The search covers 13 crystals of two elements and looks for a band gap of 5.16 eV ± 0.20 eV. Each candidate gets its own PBE+D2 calculation in Quantum ESPRESSO 7.5. From earlier calculations, the candidates have the following formation energies:

```
candidate          formation energy (eV/atom)
Mg4N (Pm-3m)                          -0.2314
CuI (P-3m1)                           -0.3154
As2O3 (Fdd2)                          -1.1265
Cr2Te3 (R-3)                          -0.1937
CoAg (WC type)                         0.4871
CuI (rock salt)                       -0.1399
NaCl (rock salt)                      -2.0227
Nb2Se5 (C2/m)                         -0.2869
NiO2 (P-3m1)                          -0.6398
CuI (zinc blende)                     -0.3071
MnCl2 (R-3m)                          -1.1468
NbMo (CsCl type)                      -0.1250
Si3N4 (P6_3/m)                        -1.1972
```

In crystals of two elements, a higher formation energy usually comes with a smaller band gap, according to earlier results. The search relies on this. The first calculation treats MnCl2 and yields 1.61 eV. The value is too low. Next comes NaCl, with a lower formation energy of -2.0227 eV/atom, and it gives 5.07 eV. With 5.07 eV, NaCl lies close enough to 5.16 eV. The search ends after two runs.